Which of 11 crystals of space group C2/m had a band gap of 4.203 eV, to within 0.200 eV, was determined by calculating one candidate at a time with HSE06 in VASP 6.6.1. The geometries used here came from an earlier relaxation with r2SCAN. The table below gave the known mean atomic mass of each candidate.

| candidate | mean atomic mass (u) |
|---|---|
| Cs8TeSeS2 | 111.16 |
| TaNbO5 | 50.55 |
| HfTi2SiO8 | 35.86 |
| YScN2 | 40.47 |
| NbAs2 | 80.92 |
| LuYSi2O7 | 39.28 |
| TaFeO4 | 50.13 |
| MgTiO3 | 24.03 |
| BaSe3 | 93.56 |
| La2Sc8AlInN12 | 39.47 |
| Pb8Se5S3 | 134.29 |

Earlier results for crystals of space group C2/m had shown that those with a higher mean atomic mass mostly had a smaller band gap. This guided the choice of candidates. The search started with La2Sc8AlInN12, for which the result was 1.577 eV. A result that low called for a lower mean atomic mass. The next candidate, MgTiO3, with a mean atomic mass of 24.03 u, gave 5.203 eV. A linear estimate through the last two results suggested a mean atomic mass near 28.29 u. The nearest remaining candidate, HfTi2SiO8 at 35.86 u, yielded 3.371 eV. The search was stopped at this point. Judged by the results and by the rule behind the search, the crystal sought should have had a mean atomic mass from 24.03 u to 35.86 u. None of the untried candidates lay within these bounds. The closest value recorded, 3.371 eV, belonged to HfTi2SiO8.